## Search over strain along [1-100] under uniaxial stress for a wanted minimum optical phonon frequency of Si3N4 (P6_3/m)

Here the strain along [1-100] under uniaxial stress is varied until the calculated minimum optical phonon frequency of Si3N4 (P6_3/m) lies within 0.5 cm⁻¹ of 169.4 cm⁻¹. All runs use PBE in the unnamed plane-wave code. Runs are possible only at the following settings: -3, -2, -1 and 0 %.

A first calculation at -1 % yields 173.2 cm⁻¹.

Because the result is too high and one run cannot tell which way to go, -2 % is tried as a second setting, giving 169.6 cm⁻¹.

The result is within the tolerance, so the workflow accepts it and stops the search.